Finding the biaxial strain in the (001) plane at which CaLi4N2 (I4_1/amd) reaches a target volume per atom

Finding the biaxial strain in the (001) plane at which the volume per atom of CaLi4N2 (I4_1/amd) is 13.09 Å³, within 0.05 Å³, took several PBE+D3(BJ) calculations in SIESTA 5.4.2, which I describe below. The settings open to us are -2.4, -1.2, 0, +1.2 and +2.4 %, and no other values can be run.

My starting point was -2.4 %, and the result there was 12.18 Å³. The value so far was too low, and since stretching a crystal usually gives it more volume, the next setting had to lie on the side that corrects this. I chose -1.2 %, which gave 12.42 Å³. On a straight line through the previous two points the target falls at about +2.1 %. Taking the nearest setting, +2.4 %, gave 13.12 Å³. This run, at +2.4 %, gave 13.12 Å³, which is close enough to 13.09 Å³, and so three runs were enough.